The aim is to find the strain along [010] under uniaxial stress that brings the volume per atom of Ga3InO6 (Cm) to 11.90 Å³ with a tolerance of 0.01 Å³. Calculations are carried out at the GFN1-xTB level in tblite. No settings other than 0, +0.75, +1.5 and +2.25 % were included in the calculations.

A first run is performed at 0 % and gives 11.85 Å³. The present value is too low. Because stretching a crystal usually gives it more volume, the appropriate next setting is +0.75 %, and this yields 11.90 Å³. This value meets the target within the tolerance, and no further calculations are required.